## A worked search: band gap across crystals of space group I-4

Among 9 crystals of space group I-4, we look for a band gap of 1.95 eV. Anything within 0.04 eV will do. The band gap comes from PBEsol+U calculations in VASP, done for one candidate after another. Keep in mind where the structures come from. They were relaxed earlier with PBEsol. We already know the mean atomic mass for every candidate. Here it is:

```
candidate   mean atomic mass (u)
V2AsPO8                    27.98
Ga2HgS4                    66.90
SrCaTiPbO6                 47.88
CuAuRe2O8                  63.41
MgZnCd2Te4                103.11
Zn5Te4Se                   91.63
MnGa2S4                    46.09
InCuSn2P4                  67.46
ZnIn2Se4                   87.27
```

Among crystals of space group I-4, a higher mean atomic mass mostly goes with a smaller band gap. This guides our choice.

First up: CuAuRe2O8. We get a band gap of 1.10 eV. Since the value is too low, a crystal with a lower mean atomic mass is chosen next. This is MnGa2S4, with 46.09 u, and it gives 1.94 eV. This crystal is the one we were looking for.